The task is to identify, among 10 crystals of two elements, one with a Fermi velocity of 3.21 ×10⁵ m/s within 0.20 ×10⁵ m/s. Calculations with BLYP in Quantum ESPRESSO 7.5 are carried out for one candidate at a time. Structural relaxation had been carried out in advance with PBEsol, and the resulting geometries were used as given.

The search can draw on the mean atomic mass, which is known for each candidate and listed below.

```json
[
  {"candidate": "Co3Cu (P-6m2)", "mean atomic mass (u)": 60.1},
  {"candidate": "Fe2Pd (I4/mmm)", "mean atomic mass (u)": 72.7},
  {"candidate": "Ni3Pd (Pmmm)", "mean atomic mass (u)": 70.6},
  {"candidate": "WMo3 (P2/m)", "mean atomic mass (u)": 117.9},
  {"candidate": "Pb3C (P-4m2)", "mean atomic mass (u)": 158.4},
  {"candidate": "InAg (P-3m1)", "mean atomic mass (u)": 111.3},
  {"candidate": "FePt (P4/mmm)", "mean atomic mass (u)": 125.5},
  {"candidate": "CoRu (CsCl type)", "mean atomic mass (u)": 80.0},
  {"candidate": "TaW2 (Fmmm)", "mean atomic mass (u)": 182.9},
  {"candidate": "CuRu3 (P-6m2)", "mean atomic mass (u)": 91.7}
]
```

Earlier results for crystals of two elements show that those with a higher mean atomic mass mostly have a higher Fermi velocity, and this guides the choice of candidates. The first candidate is WMo3, whose Fermi velocity comes out as 6.88 ×10⁵ m/s. As the value is too high, the search moved to a lower mean atomic mass, taking Co3Cu (60.1 u). The outcome was 2.89 ×10⁵ m/s. The last two results, taken on a straight line, point to a mean atomic mass of approximately 64.7 u. This is best matched among the remaining crystals by Ni3Pd, with 70.6 u. The result was 2.22 ×10⁵ m/s. The outcome for Ni3Pd departs from the rule of thumb, as it moved away from the target. This shows that mean atomic mass alone does not decide the matter. The search goes on. Because the result is too low, a candidate with a higher mean atomic mass followed, namely CuRu3 with 91.7 u. The calculated value is 5.19 ×10⁵ m/s. From a linear estimate through the last two points, a mean atomic mass of about 77.6 u is expected to meet the target. CoRu, with 80.0 u, lies closest, and it gave 3.12 ×10⁵ m/s. The result matches the target of 3.21 ×10⁵ m/s, so this is the crystal that was looked for.